Using PET-MAD-S 1.6 in UPET, we calculate the mean nearest-neighbour distance of 13 crystals that contain gallium in sequence until one reaches 2.654 Å within 0.030 Å. Known values of mean atomic mass for the candidates are as follows.

| candidate | structure | mean atomic mass (u) |
|---|---|---|
| GaCuO2 | P6_3/mmc | 41.3 |
| Al2Ga3InP3N3 | P31m | 42.7 |
| GaB5P6 | P31m | 25.8 |
| Ga2In3As2P3 | Imm2 | 72.7 |
| Al5GaN6 | Amm2 | 24.1 |
| ZrHf5AlGaN2 | Cm | 110.8 |
| Ga3In2As2N3 | C2 | 63.1 |
| Ga2PN | Cm | 46.1 |
| GaW4Te8 | F-43m | 140.5 |
| ZnGaHgAs2 | P2/m | 97.1 |
| Ga2InP3 | Cmc2_1 | 57.9 |
| Y5GaN6 | P3m1 | 49.9 |
| AlGa2InSe6 | R3 | 75.5 |

For crystals that contain gallium, a larger mean nearest-neighbour distance has mostly been found together with a higher mean atomic mass, and the selection relies on this.

We start with Ga2In3As2P3, which gives 2.456 Å.

The result falls short of the target. We turn to ZrHf5AlGaN2, whose mean atomic mass is higher at 110.8 u, and obtain 2.359 Å.

Against expectation, the value for ZrHf5AlGaN2 moved away from the target, showing that mean atomic mass is not all that counts. To raise the result, the search moves to a higher mean atomic mass with GaW4Te8 (140.5 u), which gives 2.634 Å.

No further candidates need to be examined, since this crystal meets the tolerance.